**Searching over share of W replaced by Mo for a target band gap in WSe3 (P4/ncc)**

I looked for the share of W replaced by Mo at which WSe3 (P4/ncc) has a band gap of 0.27 eV, allowing 0.01 eV either way, and used PBE in GPAW 26.7.0 for every run. Before these calculations, the crystal structures were relaxed with PBE+D3(BJ). The settings are limited to 0, 25, 50, 75 and 100 %, so any run has to use one of them.

The search began at 50 %, with a result of 0.24 eV. The value is too low, and one run alone does not show the direction. A second run at 100 % gave 0.17 eV.

The last two runs put the target at about 29 % on a straight line. At 25 %, the nearest available setting, I got 0.26 eV. Since this lies within the tolerance, no further runs were needed. The search took three runs in total.